Calculations with LDA, run in SIESTA, are made one candidate at a time to find which of 10 crystals that contain magnesium reaches a transverse speed of sound of 2.812 km/s, within 0.050 km/s. The candidates and their known values of the mean atomic mass are given below.

```json
[
  {"candidate": "Mg2AsBr (R3m)", "mean atomic mass (u)": 51},
  {"candidate": "Mg2Pb (antifluorite)", "mean atomic mass (u)": 85},
  {"candidate": "Mg3Sb2 (P-3m1)", "mean atomic mass (u)": 63},
  {"candidate": "MgS (zinc blende)", "mean atomic mass (u)": 28},
  {"candidate": "MgCd2Se3 (P3m1)", "mean atomic mass (u)": 81},
  {"candidate": "Ba3MgO4 (Pm-3m)", "mean atomic mass (u)": 63},
  {"candidate": "MgCdTe2 (I-42d)", "mean atomic mass (u)": 98},
  {"candidate": "MgHgS2 (P3m1)", "mean atomic mass (u)": 72},
  {"candidate": "Mg4AsBr3Cl2 (P-62m)", "mean atomic mass (u)": 48},
  {"candidate": "Mg3P (Cu3Au type)", "mean atomic mass (u)": 26}
]
```

Earlier results indicate that, for crystals that contain magnesium, the transverse speed of sound is mostly lower where the mean atomic mass is higher. The choice of candidates follows this pattern. Calculating Mg4AsBr3Cl2 first gives a transverse speed of sound of 1.809 km/s. The value falls short of the target, so the next choice is Mg3P, whose mean atomic mass is lower at 26 u. Its result is 2.845 km/s. The result is close enough to 2.812 km/s, so this crystal is the one the search was looking for.